The task is to find the biaxial strain in the (001) plane at which Sn (diamond) has a mean nearest-neighbour distance of 2.8683 Å, to within 0.0030 Å. The mean nearest-neighbour distance is calculated with PBE in VASP. Runs are possible at -3, -1.5, 0, +1.5 and +3 % and at no other setting.

Starting at 0 %, we obtain 2.8822 Å.

The value so far is too high. Since stretching a crystal usually moves its atoms apart, the next setting to try is -1.5 %, which gives 2.8683 Å. No more runs are needed, since this result is within the tolerance of the target.